Locating the biaxial strain in the (001) plane that gives PbSe (rock salt) a chosen band gap

For PbSe (rock salt), the question is which biaxial strain in the (001) plane gives a band gap of 0.689 eV, to within 0.008 eV. It is answered with r2SCAN calculations in GPAW. Calculations are restricted to -2, -1, 0, +1 and +2 %, with no values in between.

A first run at -2 % yields 0.464 eV. An extreme setting was tried first and gave too low a value. The remaining options all lie on one side, so 0 % comes next: 0.609 eV. A linear estimate from the last two runs puts the target near +1.1 %. The closest setting available, +1 %, gives 0.662 eV. That moved towards the target but fell short. Going further, to +2 %, gives 0.704 eV. The search ends without a match. The target of 0.689 eV falls between the results for neighbouring settings +1 % and +2 %, yet both miss the tolerance. +2 % comes closest, with 0.704 eV, and linear interpolation puts the target near +1.6 %.